Which biaxial strain in the (010) plane gives CuPd5As2P2 (Fmm2) a volume per atom of 17.558 Å³, within 0.010 Å³? Runs with PBEsol in VASP are carried out until this is settled. The setup permits calculations at -2.4, -1.2, 0, +1.2 and +2.4 %, and no other values can be chosen.

Starting at 0 %, the value comes out as 17.408 Å³. Because the current value is too low and stretching a crystal usually gives it more volume, the setting is moved accordingly. The run at +2.4 % gives 17.599 Å³. Between 0 % and +2.4 % the value passes the target. The setting +1.2 % in this interval is tried next and yields 17.564 Å³. Since this is within the tolerance, the search is complete. If one interpolates between the runs, the value 17.558 Å³ itself corresponds to a setting of about +1.15 %.